Among 10 crystals that contain gold, we seek one with a minimum direct gap of 0.519 eV within 0.070 eV. The calculations use PBEsol as implemented in Quantum ESPRESSO 7.5, one candidate at a time. All structures had been relaxed with PBE before these calculations. The table below lists the known mean atomic mass of each candidate.

| candidate | mean atomic mass (u) |
|---|---|
| Rb2Au2I3Cl3 (Fmm2) | 105.2 |
| YTl2AuCl6 (Fm-3m) | 90.7 |
| Rb2YAuCl6 (Fm-3m) | 67.0 |
| GaAuO3 (C2/c) | 62.9 |
| InAuO3 (C2/c) | 72.0 |
| LaTi2AuO6 (P4/mmm) | 52.8 |
| Cs2Au2I3Cl3 (Fmm2) | 114.7 |
| ScGaAu2S4 (P-3m1) | 79.6 |
| Li7AuO4 (R-3m) | 25.8 |
| Au2SnS3 (Cc) | 101.5 |

In earlier results for crystals that contain gold, a higher mean atomic mass usually accompanies a smaller minimum direct gap. Candidates are chosen with this in mind.

We compute Rb2YAuCl6 first and obtain 2.393 eV.

The result is too high. We therefore pick a crystal with a higher mean atomic mass: Rb2Au2I3Cl3, at 105.2 u. It gives 0.557 eV.

This lies within the tolerance, so this crystal is the one looked for.